**The thickness of a film with (110) faces at which Y4HfN5 (I4/m) reaches a given density of states near the Fermi level**

The question here is what thickness of a film with (110) faces brings the density of states near the Fermi level of Y4HfN5 (I4/m) to 0.150 states/eV per atom, within 0.004 states/eV per atom. Runs with LDA in SIESTA are used to find it. The crystal structures had been relaxed with r2SCAN before these calculations were made. The data set contains runs for 5.3, 10.7, 16 and 21.3 Å, and for no other settings.

The search starts at 5.3 Å, where the result is 0.448 states/eV per atom. The first run used a setting at one end of the available range, and its value came out too high. Only settings on one side of it remain, so the next run uses 10.7 Å. It gives 0.165 states/eV per atom. Since the last step did not go far enough, 16 Å is tried next, and it gives 0.161 states/eV per atom. The direction was right, but the step was too short. The next run, at 21.3 Å, gives 0.152 states/eV per atom. The result is within the tolerance, so the search stops here.